We have 11 films with (001) faces that contain chlorine and want one with an electron affinity of 4.512 eV, allowing 0.100 eV. Calculations with r2SCAN in GPAW 26.7.0 are made for one candidate at a time.

Earlier calculations have already provided the band gap for all candidates. They are collected in the following table.

```
candidate	crystal structure	film	band gap (eV)
RbCl(001)	rock salt	6.7 Å	5.50
CsClO4(001)	F-43m	16.2 Å	6.31
AgCl(001)	rock salt	8.2 Å	1.63
CsAgCl2(001)	Cmcm	11.1 Å	3.28
Rb2CuBr2Cl2(001)	Cmce	10.7 Å	0.81
NaCl(001)	rock salt	11.2 Å	5.92
NaAgCl2(001)	–	11 Å, Na at the surface	2.35
LiAgCl2(001)	–	11 Å, Li at the surface	2.59
CaCl2(001)	Pnnm	4.1 Å	6.31
BaCl2(001)	Pnma	4.7 Å	6.29
InCl(001)	Cmcm	13.4 Å	1.96
```

Earlier results for films with (001) faces that contain chlorine show that those with a larger band gap mostly have a smaller electron affinity. We use this to guide the choice.

The search opens with CsAgCl2(001). Its electron affinity is 2.403 eV. The result is below the target. We therefore try Rb2CuBr2Cl2(001), with a smaller band gap of 0.81 eV, and obtain 5.515 eV. By a straight-line estimate, we want a band gap of about 1.61 eV. The remaining candidate closest to this is AgCl(001), at 1.63 eV, and it gives 4.071 eV. After three runs, the search ends without a match. Taken together, the results so far and the rule that guided the search place the wanted crystal at a band gap between 0.81 eV and 1.63 eV, yet none of the untried candidates falls in that range. The closest result was that of AgCl(001), at 4.071 eV.